Finding the biaxial strain in the (110) plane that gives Ta (bcc) the required density

Target: a density of 16.07 g/cm³ for Ta (bcc), within 0.03 g/cm³. Setting varied: biaxial strain in the (110) plane. Method: TPSS in VASP 6.6.1. Keep in mind that the calculations are available at 0, +1.5, +3 and +4.5 % and at no other settings.

We start at 0 %. This gives 16.73 g/cm³. At this point the result is too high. It is known that stretching a crystal usually lowers its density. Following that, the next run uses +3 %, and the value there is 16.26 g/cm³. Drawing a straight line through the last two results, the target falls at about +4.2 %. The nearest setting we can use is +4.5 %. It gives 16.07 g/cm³. That meets the target within the tolerance, which ends the search after three runs.